For ScAlInN3 (P3m1), we look for the strain along [0001] under uniaxial stress that brings the band gap to 1.047 eV, to within 0.008 eV, using PBEsol calculations in VASP. For this, the options are -2.4, -1.2, 0, +1.2 and +2.4 %, with nothing outside that list.

The first run, at 0 %, gives 0.987 eV.

The value is too low so far. One run is not enough to tell which direction helps, so we try -2.4 % next, which gives 1.052 eV.

That falls within tolerance, which finishes the search in two runs.

By interpolation, the setting for exactly 1.047 eV would be about -2.22 %.